### Matching a required elastic constant C12 within a set of crystals of three elements

The task is to pick out, from 14 crystals of three elements, a crystal whose elastic constant C12 is 102.6 GPa within 5.0 GPa. Candidates are run one after another with PBE in VASP. Table of volumes per atom for the candidates, taken from earlier calculations:

```
candidate         structure  volume per atom (Å³)
RbPbBr3    cubic perovskite                  42.8
AlIn2N3               I-4m2                  14.1
Ta2NbC3               P-3m1                  11.2
CaSnO3     cubic perovskite                  13.4
Ga2CdO4              spinel                  12.0
Na2PtC2               P-3m1                  18.8
MgZn5O6                P31m                  12.4
Sc3TlC                Pm-3m                  18.9
TiTaCu2             Heusler                  14.9
NaLaO2             I4_1/amd                  16.7
Zn5Te3Se2             I-4m2                  27.1
ZnCuO2                P-4m2                  12.1
Cs2TiF6               P-3m1                  19.8
ZrCu2Hg             Heusler                  16.5
```

Past results for crystals of three elements: where the volume per atom is larger, the elastic constant C12 is mostly lower. Choosing candidates on that basis. Run 1: Sc3TlC, with an elastic constant C12 of 39.9 GPa. Since the last result is too low, tried Ta2NbC3 (a smaller volume per atom, 11.2 Å³) and got 164.6 GPa. From a linear estimate the target should lie at a volume per atom of about 15.0 Å³. The nearest candidate still untried is TiTaCu2, at 14.9 Å³, which gives 151.3 GPa. Since the last result is too high, tried Na2PtC2 (a larger volume per atom, 18.8 Å³) and got 18.3 GPa. The last two results, joined by a straight line, meet the target at a volume per atom of about 16.3 Å³. Of the remaining crystals, ZrCu2Hg (16.5 Å³) is closest. It gives 105.8 GPa. Match found: this is the crystal that was looked for. Search closed.